The volume per atom of NbC (rock salt) as the pressure is varied

At which pressure does the volume per atom of NbC (rock salt) come to 10.93 Å³, within 0.01 Å³? We answered this with PBEsol calculations in Quantum ESPRESSO 7.5. Only 0, 2, 4 and 6 GPa are available as settings for the runs.

Starting at 0 GPa, we obtain 11.00 Å³.
The current result is too high. Because pressure lowers the volume per atom, the search moved to 4 GPa, which gave 10.86 Å³.
A straight line through the last two runs reaches the target at about 2.0 GPa. The nearest available setting is 2 GPa, which gives 10.93 Å³.
This meets the target within the tolerance. The search required three runs.

The following table gives every run, in the order in which it was carried out.

```
pressure (GPa)	volume per atom (Å³)
0	11.00
4	10.86
2	10.93
```